Which of 11 films with (11-20) faces has an electron affinity of 2.132 eV, within 0.030 eV? The electron affinity is calculated for one candidate at a time with PBE in the unnamed plane-wave code.

From earlier calculations, the candidates have the following band gaps:

```
candidate           crystal structure    film  band gap (eV)
CdHgS2(11-20)                     R3m   6.3 Å            1.3
GeTe(11-20)                       R3m  12.7 Å            0.7
Mg2Cd2TeSe3(11-20)               P3m1   8.8 Å            1.9
BeCdTeSe(11-20)                  P3m1  12.5 Å            1.6
Al2Ga2Sb3As(11-20)                R3m   4.3 Å            1.4
SnPbSe2(11-20)                   R-3m   8.7 Å            1.0
Al2Ga3Sb5(11-20)                  R3m   4.4 Å            1.1
Ga3InSb4(11-20)                   R3m   4.5 Å            1.0
HgSnCO(11-20)                     R3m  10.9 Å            0.4
CaIF(11-20)                  P6_3/mmc  11.0 Å            3.7
GaInAsP(11-20)                    R3m  12.4 Å            0.9
```

In earlier results on films with (11-20) faces, the electron affinity was mostly smaller for those with a larger band gap. This trend guides the choice.

SnPbSe2(11-20) is calculated first and gives 3.669 eV. The last result is above the target, so Mg2Cd2TeSe3(11-20) follows, whose band gap of 1.9 eV is larger. It yields 3.977 eV. Mg2Cd2TeSe3(11-20) goes against the rule of thumb, since its result lies further from the target. The band gap alone does not decide the outcome. Since the value exceeds the target, we pick CaIF(11-20), with a larger band gap of 3.7 eV. Its result is 2.137 eV. This crystal is the match, and the search concludes.